Here the aim was a maximum zone-centre phonon frequency without LO shift of 936 cm⁻¹, within 10 cm⁻¹, among 10 crystals that contain zirconium. Each candidate was calculated in turn at the PBE+D3(BJ) level in VASP. Below, the candidates are listed together with their mean nearest-neighbour distance, taken from earlier calculations.

```
candidate   structure  mean nearest-neighbour distance (Å)
ZrHfTe2Se2       P2/m                                 2.74
Zr3HfSe8        P-3m1                                 2.67
ZrSn4S10        P-3m1                                 2.58
ZrSeS           P-6m2                                 2.64
ZrSnS4           P2/m                                 2.56
ZrTi2S6         P-3m1                                 2.46
ZrTe2O8         P-3m1                                 1.85
ZrHfSeS3           Pm                                 2.56
ZrPtS4           P3m1                                 2.47
ZrHfI2N2          R3m                                 2.45
```

The choice of the next candidate was based on earlier results for crystals that contain zirconium, in which a larger mean nearest-neighbour distance mostly accompanies a lower maximum zone-centre phonon frequency without LO shift.

1. We began with ZrSeS, whose maximum zone-centre phonon frequency without LO shift comes out as 355 cm⁻¹.
2. With the value below the target, we turned to ZrHfI2N2, whose mean nearest-neighbour distance is smaller at 2.45 Å, giving 596 cm⁻¹.
3. The result falls short of the target. Moving to a smaller mean nearest-neighbour distance, we calculated ZrTe2O8 (1.85 Å) and obtained 940 cm⁻¹.

This crystal is therefore the one sought, and the search ended after three runs.